## Which biaxial strain in the (100) plane gives GeSnO4 (P2/c) the minimum direct gap we want?

At which biaxial strain in the (100) plane does the minimum direct gap of GeSnO4 (P2/c) reach 1.857 eV, to within 0.020 eV? Calculations with PBEsol in VASP can answer that. Runs are possible at -3.6, -2.4, -1.2 and 0 %, and at no other settings.

The first run, at 0 %, gives 1.546 eV.

A shortfall at the very edge of the range tells us where not to look. The search therefore continues on the one remaining side with -1.2 %, which returns 1.680 eV.

Drawing a straight line through the last two results points to roughly -2.8 %. The closest setting on offer, -2.4 %, yields 1.782 eV.

A straight line through the last two runs reaches the target at about -3.3 %. The nearest available setting is -3.6 %, which gives 1.863 eV.

Close enough: the search is complete.

The table below lists every run described above, in the order in which it was made.

| strain (%) | minimum direct gap (eV) |
|---|---|
| 0 | 1.546 |
| -1.2 | 1.680 |
| -2.4 | 1.782 |
| -3.6 | 1.863 |